### The transverse speed of sound of crystals that contain magnesium: a targeted search

The aim is to find, among 14 crystals that contain magnesium, a crystal whose transverse speed of sound is 1.416 km/s to within 0.080 km/s. Candidates were calculated one after another using PET-OMAD-S in UPET 0.3.1.

The following table gives the previously known mean atomic mass for every candidate.

```
candidate       structure  mean atomic mass (u)
Mg2SiGeSe6             R3                  62.3
MgAu3          Cu3Au type                 153.8
CaMgSi             P4/nmm                  30.8
MgCd2Se3             P3m1                  81.0
MgHfP2               R-3m                  66.2
MgCuSb       half-Heusler                  69.9
MgHgSe2               R3m                  95.7
Mg2Cd6Se5S3           R3m                  75.9
MgSnAs2              P3m1                  73.2
MgZnCu6            P4/mmm                  58.9
Li6MgZn            P4/mmm                  16.4
Mg4TeS3             Pm-3m                  40.1
Li2Mg2BiAs          P-4m2                  57.7
Mg2AsH             P4/mmm                  31.1
```

Among crystals that contain magnesium, a higher mean atomic mass has in earlier results mostly gone together with a lower transverse speed of sound, and the search makes use of this. The search begins with CaMgSi, which gives 4.093 km/s. The value lies above the target. MgAu3, whose mean atomic mass is higher at 153.8 u, is therefore calculated next and gives 1.401 km/s. The result falls within the tolerance, so this crystal is the one that was looked for, and the search ends after two runs.